We want the shear strain between [100] and [001] that brings the minimum direct gap of Ba3HfTi2O9 (P4/mmm) to 3.000 eV, with a tolerance of 0.010 eV. To find it, we run calculations with HSE06 in VASP 6.6.1 at several settings. Before these calculations, the crystal structures had been relaxed with PBEsol. The available settings are limited to 0, +2.25, +4.5 and +6.75 %.

Our first try is at 0 %, and it comes out at 3.267 eV. We began at one end of the range and got a value above the target. The search can only continue in one direction now. Trying +2.25 % gives 3.209 eV. Still short of the target after a step in the right direction. We try +4.5 %, further on, and get 3.118 eV. Drawing a straight line through the last two points, we expect the target near +7.4 %. We run the closest setting, +6.75 %, and get 3.006 eV. That is within the tolerance of the target, so no further runs are needed.